This memo records a search for the biaxial strain in the (0001) plane at which Al2AsP (P3m1) has a band gap of 1.55 eV, within 0.02 eV, using PBE in Elk. Structural relaxation was done separately, with PBEsol, prior to these calculations. The set of permitted settings is 0, +1.2, +2.4 and +3.6 %. Runs outside this set are not possible.

The search starts at 0 %, which gives 1.70 eV.

The first run used an end setting of the range and the result was too high. Only settings on one side remain. The next run uses +2.4 %, which gives 1.56 eV. The target of 1.55 eV is met within tolerance, and the search stops here.